Search over pressure for a chosen elastic constant C12 of Mo (bcc)

The aim was to find the pressure at which the elastic constant C12 of Mo (bcc) reached 200 GPa, within 1 GPa. This was determined by calculations with PET-OMAD-S in UPET 0.3.1. The available settings were limited to 0, 2.5, 5 and 7.5 GPa, and no runs were made at other values.

The first run, at 0 GPa, gave 175 GPa.

At the outermost setting, the first run had returned a value below the target. The search continued on the one remaining side with 5 GPa, which gave 192 GPa.

The straight line through the two most recent results crossed the target near 7.4 GPa. At 7.5 GPa, the nearest available setting, the result was 200 GPa.

The result lay within the tolerance around the target of 200 GPa, so no further run was made.

The runs were entered in the following table in the order in which they were performed.

| pressure (GPa) | C12 (GPa) |
|---|---|
| 0 | 175 |
| 5 | 192 |
| 7.5 | 200 |